## Tuning the minimum direct gap of Al2GaInN4 (Cm) by strain along [001] under uniaxial stress

For Al2GaInN4 (Cm), at which strain along [001] under uniaxial stress does the minimum direct gap come to 2.624 eV within 0.020 eV? This is settled by GLLB-SC calculations in GPAW 26.7.0. These runs used structures relaxed previously with PBE. For reference, the available settings are 0, +1.5, +3 and +4.5 %, and no others.

Starting at 0 %, the result is 2.833 eV. As the opening run used the end-most setting and the result was too high, the search can only go one way from here. +1.5 % gave 2.727 eV.

A straight line through the last two runs reaches the target at about +3.0 %. The nearest setting available is +3 %, which gives 2.615 eV. Inside the tolerance, so no further runs are needed. Three runs in all.